The search covers 12 crystals of space group R32. Goal: an effective electron mass of 0.258 mₑ, within 0.020 mₑ. Each candidate is run separately with PBEsol in GPAW 26.7.0. All crystals were relaxed with PBE first. Known from earlier calculations, the minimum direct gap values of the candidates are as follows.

```
candidate,minimum direct gap (eV)
LuGaO3,2.7
GaInO3,1.5
ScGaO3,3.6
LaLuSc2O6,3.7
LuYO3,4.2
LaYAl2O6,4.5
AlInO3,2.5
BaHfAl2O6,3.1
LuInO3,2.2
LaYGa2O6,3.4
Ca2SiCO6,3.9
LaAl2BiO6,2.7
```

In earlier results on crystals of space group R32, minimum direct gaps and effective electron masses mostly rise together: a larger minimum direct gap, a larger effective electron mass. That guides the choice.

A first run on LaAl2BiO6 returns an effective electron mass of 0.322 mₑ. Too high. A crystal with a smaller minimum direct gap comes next: AlInO3, at 2.5 eV. It gives 0.248 mₑ. With this result, the crystal sought is identified.